Problem: which of 12 films with (110) faces has a surface energy of 1.61 J/m², within 0.09 J/m²? The surface energy is calculated with PBEsol in VASP, one candidate at a time. From earlier calculations, the mean nearest-neighbour distance of every candidate is known. The values are:

```
candidate	crystal structure	film	mean nearest-neighbour distance (Å)
AgSe(110)	zinc blende	10.3 Å	2.5079
BeNi(110)	CsCl type	7.3 Å	2.2156
ZrHfCN(110)	P4/mmm	6.9 Å	2.2269
TaBO4(110)	I4_1/amd	4.4 Å	1.5863
TiAlRu2(110)	Heusler	4.3 Å	2.4729
Nb2CN(110)	P4/mmm	4.4 Å	2.1617
AlSb(110)	zinc blende	15.2 Å	2.6605
ZrTaC2(110)	P4/mmm	9.1 Å	2.1987
Na3Bi(110)	Fm-3m	16.1 Å	3.1984
KHg2(110)	Imma	6.5 Å	3.1519
CaB6(110)	Pm-3m	5.8 Å	1.8370
Fe2NiRu(110)	P4/mmm	4.2 Å	2.4317
```

For films with (110) faces, earlier results indicate that the surface energy is mostly lower where the mean nearest-neighbour distance is larger. The choice of candidates follows this trend.

First candidate: AlSb(110), with 0.64 J/m². To raise the result, ZrTaC2(110) is taken next, with a smaller mean nearest-neighbour distance of 2.1987 Å. It gives 1.64 J/m². The result is within the tolerance, so this is the crystal that was looked for.